A target density of states near the Fermi level among crystals of space group P6_3/mmc that contain tellurium

This section looks for a crystal among 8 crystals of space group P6_3/mmc that contain tellurium whose density of states near the Fermi level is 0.446 states/eV per atom, give or take 0.006 states/eV per atom. Candidates are calculated one by one with PBEsol in GPAW 26.7.0. The table below summarizes what earlier calculations give for the mean nearest-neighbour distance of each candidate.

```
candidate,mean nearest-neighbour distance (Å)
NiTe,2.5751
SrTaTe3,2.9587
TaPbTe3,2.9280
BaZrTe3,3.0614
HgTe,2.8088
ScTe,2.8713
CsTaTe3,2.9967
BaTaTe3,2.9754
```

Earlier results for crystals of space group P6_3/mmc that contain tellurium show that those with a larger mean nearest-neighbour distance mostly have a lower density of states near the Fermi level, which helps guide the choice here.

The search opens with ScTe, and its density of states near the Fermi level is 0.522 states/eV per atom. Since the result is above the target, the next candidate should have a larger mean nearest-neighbour distance. We pick BaZrTe3 (3.0614 Å), which gives 0.408 states/eV per atom. A straight line through the last two results puts the target at a mean nearest-neighbour distance of about 2.9980 Å. Of the remaining candidates, CsTaTe3 (2.9967 Å) comes closest, and it gives 0.442 states/eV per atom. That settles it: this is the crystal the search set out to find.